Our question: among 10 crystals that contain tungsten, which one has a mean nearest-neighbour distance of 1.9315 Å, to within 0.0300 Å? Each candidate is calculated separately with PBEsol in VASP.

We already have the mean atomic mass for all the candidates, as listed here.

```
candidate         mean atomic mass (u)
IrRu4W (Amm2)                    130.1
ZrTiWC (P-6m2)                    83.7
WSiC2 (P6_3mc)                    59.0
TiWSi2O8 (Imm2)                   34.7
V2WMo (Heusler)                   95.4
CaMg5W2O12 (P-1)                  36.1
CoCuW8Si2 (P422)                 137.4
Hf2TaW2C5 (C2/m)                  96.6
TaNbW2 (P2/m)                    160.4
TiNbVWO8 (Pmmm)                   42.0
```

When we look at earlier results for crystals that contain tungsten, a higher mean atomic mass tends to go with a larger mean nearest-neighbour distance. That gives us a sensible way to choose.

1. Our first calculation is for V2WMo, with a result of 2.6362 Å.
2. We are above the target, so we go to TiWSi2O8, whose mean atomic mass of 34.7 u is lower. This gives 1.7966 Å.
3. If the mean atomic mass and the result were linked by a straight line, the target would sit at about 44.5 u. We choose TiNbVWO8, whose mean atomic mass of 42.0 u is closest, and get 1.9656 Å.
4. The result is above the target. Following the rule of thumb, we move to a lower mean atomic mass and choose CaMg5W2O12 (36.1 u), which gives 1.9570 Å.

This crystal matches the target closely enough, and the search is complete.